We look for the strain along [0001] under uniaxial stress at which NbSiC2 (P3m1) has a transverse strain of 0.3 % (to within 0.1 %), using r2SCAN in VASP 6.6.1. Runs can be performed at -2.4, -1.2, +1.2 and +2.4 %, but not at any intermediate setting.

At +1.2 %, the first result is −0.3 %. Because a crystal that is stretched in one direction usually shrinks across it, a value that is too low points toward −2.4 %. That run gives 0.6 %. The last two runs suggest, on a straight line, a setting of about −1.2 %. We use −1.2 % and get 0.3 %. This is within the tolerance, so the search ends here after three runs.